We searched 12 crystals that contain hafnium for one with a density of states near the Fermi level of 0.499 states/eV per atom, within 0.020 states/eV per atom, computing the density of states near the Fermi level of each candidate in turn with r2SCAN in GPAW.

Earlier calculations give the volume per atom of each candidate, listed below.

| candidate | structure | volume per atom (Å³) |
|---|---|---|
| HfVIr6 | Fm-3m | 14.62 |
| Hf2TaC3 | Immm | 12.00 |
| HfMoN | I-4m2 | 13.42 |
| ZrHfWC | P-6m2 | 16.40 |
| Hf2Ti2NbC5 | Imm2 | 11.35 |
| HfTi2MoSi4 | Pmm2 | 15.54 |
| HfAlPd2 | Heusler | 16.33 |
| HfTiMo2N2 | Pm | 12.75 |
| HfTaRu4Si4 | P4/mmm | 15.12 |
| Hf2Ti4CN | P-3m1 | 15.09 |
| HfMoC2 | R-3m | 11.30 |
| HfTiN2 | R-3m | 10.65 |

The choice is guided by earlier results for crystals that contain hafnium, in which a larger volume per atom mostly came with a higher density of states near the Fermi level.

Starting with Hf2Ti2NbC5, we obtain 0.195 states/eV per atom.

The value is below the target, and the next candidate therefore has a larger volume per atom. For HfVIr6, with 14.62 Å³, the result is 0.503 states/eV per atom.

The result falls within the tolerance, so this is the crystal the search was looking for.